Setting pressure to reach a chosen lattice parameter c in MgTiO3 (I4/mcm)

This brief records a search for the pressure that brings the lattice parameter c of MgTiO3 (I4/mcm) to 7.3459 Å, to within 0.0030 Å, using rigid-ion Morse as implemented in LAMMPS. The admissible settings are limited to 0, 2, 4 and 6 GPa.

The search begins at 0 GPa, which gives 7.3714 Å. At this stage the result is too high. It is known that pressure usually shortens the lattice parameters. The search therefore moves to 4 GPa, where the value is 7.3395 Å. As 0 GPa and 4 GPa bracket the target, the search continues at 2 GPa, which lies between them. The value there is 7.3553 Å. The results for the adjacent settings 2 GPa and 4 GPa enclose the target of 7.3459 Å, yet both lie outside the tolerance. The search thus ends without a match. The better of the two is 4 GPa, at 7.3395 Å. Linear interpolation between the results indicates a crossing at about 3.2 GPa.

All runs are summarised in the following table in chronological order.

| pressure (GPa) | c (Å) |
|---|---|
| 0 | 7.3714 |
| 4 | 7.3395 |
| 2 | 7.3553 |